**Finding the pressure that gives AlGaIn2S6 (P-6m2) a target minimum direct gap**

We look for the pressure that brings the minimum direct gap of AlGaIn2S6 (P-6m2) to 1.20 eV, with a tolerance of 0.01 eV. Each run uses HSE06@PBE in GPAW. All calculations use geometries relaxed beforehand with PBE. You can run the calculation only at 0, 0.5, 1 and 2 GPa.

Run one uses 0 GPa and returns 1.02 eV.

The first value is too low, and the setting behind it already lies at the edge of the range. The remaining candidates all lie on one side, and 0.5 GPa comes next. It yields 1.07 eV.

A straight line through the last two runs reaches the target at about 1.80 GPa. The nearest available setting is 2 GPa, which gives 1.20 eV.

That meets the target within the tolerance. The search ends here, after three runs.